## Tuning the density of TaNbN2 (P3m1): a search over strain along [11-20] under uniaxial stress

The aim is to find the strain along [11-20] under uniaxial stress at which the density of TaNbN2 (P3m1) reaches 11.65 g/cm³, to within 0.01 g/cm³. This is determined from calculations with PET-MAD-S 1.6 in UPET. Calculations are available only at -2, -1, 0, +1 and +2 %.

The search begins at 0 %, which gives 11.77 g/cm³. At this stage the result is too high. It is known that stretching a crystal usually lowers its density, so the search moved to +2 %, which gave 11.65 g/cm³. As this is within the tolerance around the target, the search ends.